The aim here is to find the pressure at which the density of ZrSnSeS3 (P3m1) comes to 5.297 g/cm³, within 0.030 g/cm³. Each step is an LDA calculation run in SIESTA. Since calculations could be done at 0, 1.5, 3, 4.5 and 6 GPa only, the question must be answered among these values.

A first calculation at 0 GPa yields 4.775 g/cm³. The value so far is too low. Since pressure raises the density, the next setting to try is 1.5 GPa, which gives 4.944 g/cm³. From a straight line through the two latest points, the target should lie at roughly 4.6 GPa. A run at 4.5 GPa, the nearest setting to this, yields 5.195 g/cm³. A straight line through the last two runs reaches the target at about 5.7 GPa. The nearest available setting is 6 GPa, which gives 5.303 g/cm³. That is close enough to 5.297 g/cm³, and the search stops after four runs.

For reference, the table below gathers all the runs, in the order in which they were made.

```
pressure (GPa)  density (g/cm³)
0                         4.775
1.5                       4.944
4.5                       5.195
6                         5.303
```